The aim is to find the pressure at which LiTi8O13 (R-3) has a mean nearest-neighbour distance of 1.9689 Å to within 0.0010 Å, using CHGNet 0.3.0 in the chgnet package. We can carry out calculations at 0, 2, 4 and 8 GPa, and at no other settings.

The first run, at 0 GPa, gives 1.9838 Å. So far the result is too high, and pressure usually brings the atoms closer together. That points to 4 GPa, which gives 1.9684 Å.

That meets the tolerance, and the search finishes after two runs. An interpolation puts exactly 1.9689 Å at about 3.87 GPa.